**Finding the strain along [0001] under uniaxial stress that gives GaAlP2 (P3m1) a chosen minimum direct gap**

The question here is at which strain along [0001] under uniaxial stress the minimum direct gap of GaAlP2 (P3m1) reaches 1.55 eV, to within 0.01 eV. We answer it with PBEsol calculations in Quantum ESPRESSO. Runs were not possible at arbitrary settings. We could use -2, -1, 0, +1 and +2 % and no others.

At +2 %, the starting point, the calculation yields 1.60 eV. With the starting setting at one extreme and its result too high, the remaining options all lay in one direction. Following that direction, +1 % was run next and gave 1.59 eV. A straight line through the last two runs reaches the target at about -3.0 %. The nearest available setting is -2 %, which gives 1.43 eV. Drawing a straight line through the last two results, we expect the target near +0.2 %. We take the closest setting we can, 0 %, and get 1.55 eV. That is close enough to the target of 1.55 eV, and no further runs were needed. In total the search took four runs.